This entry records the search for a crystal, among 9 antimony-doped crystals that contain phosphorus, with a change in volume per atom of -0.420 %, within 0.060 %. The change in volume per atom is calculated with PET-OMat-S in UPET 0.3.1, one candidate at a time.

Earlier calculations provide the distance to the site's neighbours for every candidate, as given in the following table.

```
candidate    crystal structure                      defect  mean distance to neighbours (Å)
MgGeP2                   I-42d  Sb-doped, cell of 32 atoms                            2.722
Al3InAs3P                  R3m  Sb-doped, cell of 48 atoms                            2.642
CaCd2P2                  P-3m1  Sb-doped, cell of 30 atoms                            2.940
Sc2BiP                P6_3/mmc  Sb-doped, cell of 32 atoms                            3.022
Al3AsP2                   P3m1  Sb-doped, cell of 24 atoms                            2.590
Al5In2As4P3                R3m  Sb-doped, cell of 42 atoms                            2.679
GaP                zinc blende  Sb-doped, cell of 54 atoms                            2.572
Al4As3P                   Pmm2  Sb-doped, cell of 32 atoms                            2.633
SnP                  rock salt  Sb-doped, cell of 32 atoms                            2.792
```

Among antimony-doped crystals that contain phosphorus, earlier results indicate that a larger distance to the site's neighbours mostly goes with a smaller change in volume per atom. The choice of candidates follows this trend. Calculated first, Sb-doped Al5In2As4P3 gives a change in volume per atom of 1.183 %. That is too high, so the next candidate has a larger distance to the site's neighbours: Sb-doped CaCd2P2, at 2.940 Å. It gives 0.126 %. With the value too high, Sb-doped Sc2BiP is chosen next for its larger distance to the site's neighbours of 3.022 Å. The calculation returns -0.450 %. This crystal therefore meets the target of -0.420 % within the tolerance and is the one sought.